Among 10 crystals of space group P4mm that contain phosphorus, I looked for one with a density of states near the Fermi level of 0.95 states/eV per atom (within 0.03 states/eV per atom), calculating candidates one by one with PBEsol in Quantum ESPRESSO. For each candidate, the volume per atom from earlier calculations is as follows.

| candidate | volume per atom (Å³) |
|---|---|
| Ca2LaSiP | 31.454 |
| YCd2PC | 19.367 |
| Ca2LaPC | 24.470 |
| Li2PbBiP | 23.848 |
| Ca2LaGeP | 31.595 |
| BaPd2AsP | 20.706 |
| Ru4AsP | 13.931 |
| Ru4BiP | 15.657 |
| SrPd2AsP | 18.592 |
| Ru4SbP | 14.998 |

Earlier results for crystals of space group P4mm that contain phosphorus show that those with a larger volume per atom mostly have a lower density of states near the Fermi level, and this is used to guide the choice of candidates.

1. For the first candidate, Ca2LaGeP, the density of states near the Fermi level comes out as 0.23 states/eV per atom.
2. Too low, so YCd2PC was next, as its volume per atom of 19.367 Å³ is smaller. The result was 0.16 states/eV per atom.
3. For YCd2PC, the outcome departed from the target instead of approaching it, indicating that the volume per atom is only a rough guide. Since the result is below the target, I chose a crystal with a smaller volume per atom, namely Ru4AsP (13.931 Å³), which gave 1.12 states/eV per atom.
4. Draw a straight line through the last two points. It reaches the target at a volume per atom of roughly 14.894 Å³. Ru4SbP, at 14.998 Å³, is the closest match left. It gives 0.93 states/eV per atom.

With this result, the crystal sought has been found, after four runs.